At which strain along [010] under uniaxial stress does the density of In4SbP3 (Amm2) reach 4.830 g/cm³, within 0.004 g/cm³? Calculations with PBE in VASP 6.6.1 answer this. Calculations are available only at the following settings: -1.2, 0, +1.2 and +2.4 %.

Our starting point is 0 %, which gives 4.853 g/cm³. The value so far is too high. Since stretching a crystal usually lowers its density, the next setting should lie on the side this indicates, so we try +2.4 %. It gives 4.801 g/cm³.

From a straight line through the two most recent results, the target lies at about +1.1 %. So the next run is at +1.2 %, the nearest available setting. It gives 4.827 g/cm³. This lies close enough to the target, and we stop here.